### Finding the pressure that gives InBSb2 (R3m) the wanted lattice parameter a

For InBSb2 (R3m), I look for the pressure that brings the lattice parameter a to 4.010 Å, with a tolerance of 0.009 Å. Each run is a PBEsol calculation in GPAW 26.7.0. For this question, I am limited to 0, 1.5, 3 and 4.5 GPa.

My first run is at 0 GPa. The result is 4.068 Å.

My result is too high at this point. Since pressure usually shortens the lattice parameters, the next setting should be 1.5 GPa. It gives 4.013 Å. With this I have reached 4.010 Å within the tolerance, after two runs in all.